This search covers 15 crystals that contain zirconium. The target is a Young's modulus of 332.97 GPa, within 10.00 GPa. We run PET-OMat-S in UPET for one candidate at a time.

Here is the volume per atom for each candidate, taken from earlier calculations.

```
candidate     structure  volume per atom (Å³)
Sr2ZrCrO6        P4/mmm                  13.2
ZrHfTa2Si4           Pm                  16.3
ZrRu3C            Pm-3m                  13.7
ZrTiInC           P-6m2                  16.9
ScZr2N3            Immm                  11.9
ZrTi2VSi6Ge2       C222                  15.0
Zr5TiN6            Pmmm                  11.8
ZrTiAl6            I4mm                  16.6
ZrHfPd2Sn2        P-4m2                  21.6
ZrMo2N3          P6_322                  10.8
Zr2Pd            I4/mmm                  20.1
Zr2Nb3N5          P-6m2                  11.6
ZrHf               R-3m                  22.8
ZrCo3P2          P6/mmm                  12.5
Zr2CN            P4/mmm                  12.6
```

Among crystals that contain zirconium, the Young's modulus is mostly lower where the volume per atom is larger. This is known from earlier results. We choose candidates with it in mind.

We start with Zr2Nb3N5. Its Young's modulus comes out as 416.55 GPa.

The result is too high. Next comes a crystal with a larger volume per atom. We take ZrTi2VSi6Ge2 (15.0 Å³) and get 233.49 GPa.

A straight line through the last two results puts the target at a volume per atom of about 13.2 Å³. Of the crystals left, Sr2ZrCrO6 comes nearest, with 13.2 Å³. It gives 220.48 GPa.

For Sr2ZrCrO6, the value went the wrong way. The rule of thumb does not hold here. The volume per atom is not the only factor. The search goes on. We are below the target, so I chose Zr5TiN6, which has a smaller volume per atom (11.8 Å³). The calculation gives 330.16 GPa.

This is the crystal we were looking for.